Task: among 11 crystals that contain aluminium, locate one whose elastic constant C33 lies within 10 GPa of 436 GPa. Each candidate gets its own PBE calculation in the unnamed plane-wave code.

Below, the table gives each candidate with its formation energy from earlier calculations.

| candidate | structure | formation energy (eV/atom) |
|---|---|---|
| LaAl3Pt | I4mm | -0.857 |
| Al2Ga3As4P | R3m | -0.419 |
| ScAlCu2O4 | P-3m1 | -2.139 |
| LaSc2AlO6 | R3 | -3.253 |
| TaAlWC | R3m | -0.197 |
| Al5GaP6 | P31m | -0.598 |
| AlGa2In2P5 | I-4m2 | -0.373 |
| AlGa3Sb4 | P-4m2 | -0.161 |
| Sc3AlGaN5 | R3m | -1.318 |
| Al2Pt | I4/mmm | -0.718 |
| AlGa5As6 | R3 | -0.363 |

Earlier results for crystals that contain aluminium show that those with a higher formation energy mostly have a lower elastic constant C33. This guides the choice of candidates. Starting candidate AlGa3Sb4. Result: 71 GPa. Since the value is too low, we try ScAlCu2O4, which has a lower formation energy (-2.139 eV/atom). Result: 434 GPa. This crystal is the one the search looks for, so it stops here.